The goal was to find, among 9 crystals that contain selenium, a crystal with an effective electron mass of 0.59 mₑ, give or take 0.01 mₑ. Candidates were calculated one by one with r2SCAN in the unnamed plane-wave code. The minimum direct gap of the candidates had been calculated before, and the values appear in the table below.

```json
[
  {"candidate": "Zn3CdSeS3", "structure": "P3m1", "minimum direct gap (eV)": 1.883},
  {"candidate": "Cd2HgSeS2", "structure": "Cm", "minimum direct gap (eV)": 0.713},
  {"candidate": "CaSeO4", "structure": "Cmcm", "minimum direct gap (eV)": 5.063},
  {"candidate": "Cd6SeS5", "structure": "P-62m", "minimum direct gap (eV)": 1.120},
  {"candidate": "ZrPbSeO2", "structure": "P4/mmm", "minimum direct gap (eV)": 1.439},
  {"candidate": "Zn3CdSe2S2", "structure": "R3m", "minimum direct gap (eV)": 1.792},
  {"candidate": "Al4GeSb2Se", "structure": "I-42m", "minimum direct gap (eV)": 1.105},
  {"candidate": "Zn6TeSe5", "structure": "P3m1", "minimum direct gap (eV)": 0.997},
  {"candidate": "Cd5TeSe2S2", "structure": "I-4m2", "minimum direct gap (eV)": 0.931}
]
```

Previous calculations on crystals that contain selenium had shown a tendency for the effective electron mass to be larger when the minimum direct gap was larger. That tendency guided which candidate came next. The first candidate was Al4GeSb2Se, with an effective electron mass of 0.17 mₑ. That was too low, so the next candidate had a larger minimum direct gap: CaSeO4, with 5.063 eV. It gave 0.59 mₑ. This crystal met the target, and the search ended there.